### Pt (fcc): matching a target shear modulus by adjusting the share of Pt replaced by Au

We want to find the share of Pt replaced by Au that brings the shear modulus of Pt (fcc) to 34.2 GPa, give or take 0.6 GPa, using PET-OMAD-S in UPET 0.3.1. Runs can be done at 0, 37.5, 50 and 75 %, but not at any setting in between or beyond.

At 37.5 %, the first result is 39.2 GPa. That is too high, and one run does not show which way to go, so a second run is made at 75 %. It gives 27.7 GPa. A linear estimate from the last two runs points to about 54 %. We use 50 %, the nearest setting we can run, and obtain 34.0 GPa. That meets the target of 34.2 GPa. The search is complete after three runs.